For MoS2 (P6_3/mmc), the aim was to find the biaxial strain in the (0001) plane at which the in-plane stress reaches 4.61 GPa, to within 0.90 GPa. The calculations were made with LDA in SIESTA. As it stands, we can compute results at -3, -1.5, +1.5 and +3 % and at no other settings.

The first run, at −1.5 %, gave −4.73 GPa. With the result too low, I relied on the fact that more stretching needs more tensile stress. That points towards +3 %, which gave 8.07 GPa.

The last two runs, joined by a straight line, suggest about +1.8 %. At +1.5 %, the nearest setting available, the result was 4.24 GPa. With this result the target is met within the tolerance, after three runs.